Our target is a volume per atom of 10.48 Å³ for RuO2 (rutile), with a tolerance of 0.01 Å³. The quantity to vary is the share of Ru replaced by Ir. Calculations are done with r2SCAN+rVV10 in the unnamed code. Only the settings 0, 25, 50, 75 and 100 % are available for the calculations.

Start with a run at 0 %. This gives 10.32 Å³. A first result below the target at the outermost setting leaves only one direction open. The search therefore turns to 50 % and finds 10.42 Å³. From the last two points, a straight line predicts the target at roughly 80 %. We choose 75 %, which is closest. The result is 10.48 Å³. This is within the tolerance. The search ends here.